### Tuning the mean nearest-neighbour distance of CuIrWMo (Pmm2) by strain along [010] under uniaxial stress

Calculations with PBEsol in VASP are used to find at which strain along [010] under uniaxial stress the mean nearest-neighbour distance of CuIrWMo (Pmm2) equals 2.6815 Å, within 0.0010 Å. Calculations are available only at -1, 0, +1 and +2 %.

At +2 %, the first calculation gives 2.6861 Å. The value found up to this point is too high. Stretching a crystal usually moves its atoms apart, so the search moves to +1 %, where the result is 2.6855 Å. The last step helped but fell short, so 0 %, further on, comes next. It yields 2.6813 Å. The run at 0 % gives 2.6813 Å, which meets the target of 2.6815 Å. This ends the search after three runs. An interpolation between runs places exactly 2.6815 Å at about +0.05 %.